# YSc2In3N6 (C2/m): adjusting biaxial strain in the (010) plane to reach a set minimum direct gap

This search aimed to find the biaxial strain in the (010) plane that brings the minimum direct gap of YSc2In3N6 (C2/m) to 2.000 eV, within 0.008 eV. All runs used PW91 in SIESTA. Before these calculations, all structures had already been relaxed with PBEsol. The possible settings were 0, +0.5, +1 and +1.5 %, and runs were restricted to these.

The search began at 0 %. The result was 2.099 eV.

After the first run at the end of the range gave too high a value, the only settings left were on one side of it. We ran +0.5 % next. The result was 2.050 eV.

Drawing a straight line through the last two results put the target near +1.01 %. The closest setting we could use was +1 %. It gave 1.997 eV.

With that, the target was met and the search was closed.